Which of 12 films that contain cadmium has an ionisation energy of 5.824 eV, within 0.100 eV? The ionisation energy is calculated for one candidate at a time with r2SCAN in the unnamed plane-wave code. The crystal structures were relaxed beforehand with PBEsol.

For each candidate, the band gap from earlier calculations is as follows.

| candidate | crystal structure | film | band gap (eV) |
|---|---|---|---|
| Cd2H2BrClO2(11-20) | P3m1 | 7.4 Å | 3.44 |
| CdSnSb2(11-20) | R3m | 4.6 Å | 0.86 |
| MgZn2CdS4(11-20) | P3m1 | 5.9 Å | 3.04 |
| Cd4As2S(11-20) | P3m1 | 11.1 Å | 0.77 |
| Zn2Cd2TeS3(11-20) | P3m1 | 6.1 Å | 2.27 |
| CdTiO3(10-11) | R-3 | 8.7 Å | 3.19 |
| CaCdGeP2(11-20) | P6_3mc | 4.0 Å | 0.67 |
| SrCaCd4Sb4(010) | C2/m | 7.0 Å | 0.73 |
| TiCdCu2S4(100) | I-42m | 10.9 Å | 0.88 |
| CdSnO3(11-20) | R-3 | 11.0 Å | 1.61 |
| CdSe(10-10) | wurtzite | 18.6 Å | 1.41 |
| Zn4CdS5(11-20) | R3m | 5.8 Å | 2.73 |

Earlier results for films that contain cadmium show that those with a larger band gap mostly have a higher ionisation energy, which guides the choice of candidates.

Calculation begins with CaCdGeP2(11-20), whose ionisation energy is 4.528 eV.

Since the value is too low, Zn2Cd2TeS3(11-20) follows, with its larger band gap of 2.27 eV. The result is 5.782 eV.

Zn2Cd2TeS3(11-20) gives 5.782 eV, meeting the target after two runs.